Target: a Young's modulus of 255 GPa, within 20 GPa, among 14 crystals of space group Cm that contain carbon. Method: MACE-MPA-0 in MACE, one candidate per run. The volume per atom of each candidate is known from earlier calculations and is listed in the table below.

| candidate | volume per atom (Å³) |
|---|---|
| GePb3C2 | 22.67 |
| TaVCN | 10.19 |
| TaNb4VC2N4 | 10.83 |
| Hf2Ta3MoC6 | 11.48 |
| Ti5GeSnC5 | 11.83 |
| Ta2Nb4C3 | 13.97 |
| Hf2Ta3WC6 | 11.44 |
| Ta3Nb2C5 | 11.72 |
| GeSn3C2 | 20.01 |
| Ti3NbCN3 | 9.95 |
| TiCrCN | 8.75 |
| YScC3N6 | 12.22 |
| Zr2Hf4CN5 | 11.93 |
| Hf2Ta3CrC6 | 11.22 |

Earlier results for crystals of space group Cm that contain carbon show that those with a larger volume per atom mostly have a lower Young's modulus. This guides the choice of the next candidate. Hf2Ta3CrC6 is calculated first, and its Young's modulus is 472 GPa. The value is too high. We move to a larger volume per atom and take Ta2Nb4C3 (13.97 Å³), which gives 261 GPa. With this the search is complete. This crystal meets the target of 255 GPa within the tolerance.